The task is to find, among 12 crystals of space group R3m that contain oxygen, a crystal whose density is 9.04 g/cm³, allowing a deviation of 0.20 g/cm³. We calculate the candidates one after another with HSE06 in the unnamed code.

For every candidate the mean atomic mass is already known, as listed in the following table.

| candidate | mean atomic mass (u) |
|---|---|
| LaSbO3 | 62 |
| KNbO3 | 36 |
| HgO | 108 |
| ZnO | 41 |
| RbNbO3 | 45 |
| CdO | 64 |
| HfPbO3 | 87 |
| PbTiO3 | 61 |
| MgO | 20 |
| ScSbO3 | 43 |
| MgGaInO4 | 39 |
| PbZrO3 | 69 |

For crystals of space group R3m that contain oxygen, earlier results suggest a simple rule: where the mean atomic mass is higher, the density is mostly higher as well. We let this rule guide the search. To begin with, we calculate HgO and find a density of 10.25 g/cm³. This is too high, so we next choose a crystal with a lower mean atomic mass: HfPbO3, whose mean atomic mass is 87 u. It gives 9.97 g/cm³. Because this is too high, the next run is for PbZrO3, a crystal with a lower mean atomic mass (69 u). It yields 7.85 g/cm³. In summary, the search closes without a result. The results so far and the guiding rule point to a mean atomic mass between 69 u and 87 u, but no untried candidate lies in that range. Across three runs, the closest value was 9.97 g/cm³, obtained for HfPbO3.